Finding the pressure that gives Ir (hcp) the wanted mean nearest-neighbour distance

The aim here is to find the pressure at which Ir (hcp) has a mean nearest-neighbour distance of 2.670 Å, within 0.002 Å. The calculations use MEAM in LAMMPS 22 Jul 2025. Keep in mind that results exist only at 0, 5, 10, 15 and 20 GPa.

At 5 GPa, the first result is 2.699 Å. So far the result is too high. We know that pressure usually brings the atoms closer together, so the search moves to 15 GPa. That run gives 2.678 Å. Drawing a straight line through the last two results puts the target near 18.8 GPa. The nearest setting we can use is 20 GPa, with a result of 2.669 Å. That result is within the tolerance, which ends the search.